### The thickness of a film with (100) faces at which Al6CuRu2 (C2/m) reaches the wanted work function

To find the thickness of a film with (100) faces that gives Al6CuRu2 (C2/m) a work function of 3.987 eV (within 0.005 eV), I ran GPAW 26.7.0 with r2SCAN at several settings. We can only run it at 4.2, 8.4, 12.5 and 16.7 Å.

I started at 12.5 Å. That gave 3.973 eV. That is too low. One run doesn't tell which way to go, so I ran a second one at 8.4 Å. It gave 3.866 eV. Wrong direction. I went to the other side, to 16.7 Å, and got 3.986 eV. This lies within the tolerance of the target. The search took three runs.